Target for this search: a surface energy of 1.1 J/m², within 0.1 J/m², among 13 films with (0001) faces. Candidates are calculated in turn with PET-OMat-S in UPET.

Each candidate's mean nearest-neighbour distance, taken from earlier calculations, appears in the following table.

| candidate | crystal structure | film | mean nearest-neighbour distance (Å) |
|---|---|---|---|
| Os(0001) | hcp | 13.0 Å | 2.655 |
| La2O3(0001) | P-3m1 | 12.1 Å | 2.437 |
| Sc(0001) | hcp | 20.3 Å | 3.167 |
| MoSi2(0001) | P6_222 | 11.0 Å | 2.517 |
| Fe3Sn(0001) | P6_3/mmc | 4.3 Å | 2.504 |
| Al(0001) | P6_3/mmc | 7.1 Å | 2.840 |
| TaSi2(0001) | P6_222 | 10.9 Å | 2.568 |
| LiFe6Ge4(0001) | R-3m | 12.7 Å | 2.479 |
| Rh3Si2(0001) | P-3m1 | 20.2 Å | 2.413 |
| Mg3Cd(0001) | P6_3/mmc | 5.1 Å | 3.148 |
| AlAg(0001) | R-3m | 9.0 Å | 2.738 |
| Rb3As(0001) | P6_3/mmc | 10.9 Å | 3.635 |
| LaCl3(0001) | P6_3/m | 8.6 Å | 2.813 |

For films with (0001) faces, earlier results indicate that surface energy mostly falls where mean nearest-neighbour distance is larger. The search uses this to pick candidates.

Starting with Os(0001), the calculation gives 2.7 J/m².

Since the result is above the target, Rb3As(0001) is chosen next for its larger mean nearest-neighbour distance of 3.635 Å. Its result is 0.1 J/m².

Joining the last two results by a straight line gives a mean nearest-neighbour distance of about 3.258 Å. Sc(0001), with 3.167 Å, is nearest among those left and yields 1.1 J/m².

This crystal is the one that was looked for, and the search ends here.